# Setting the mean nearest-neighbour distance of SnSiO4 (Cmmm) by varying the biaxial strain in the (001) plane

Using PBEsol in VASP, we search for the biaxial strain in the (001) plane at which the mean nearest-neighbour distance of SnSiO4 (Cmmm) equals 1.8236 Å, give or take 0.0010 Å. Calculations are available only at -3, -2, -1 and 0 %, so the answer has to be one of these settings.

The search opens with a run at 0 %, which gives 1.8393 Å. With the value too high, the relevant fact is that stretching a crystal usually moves its atoms apart. Accordingly the next run uses -2 %, giving 1.8235 Å. This lies within the tolerance, so 1.8236 Å counts as reached after two runs in total. For the record, interpolating between the runs gives about -1.99 % as the setting for exactly 1.8236 Å.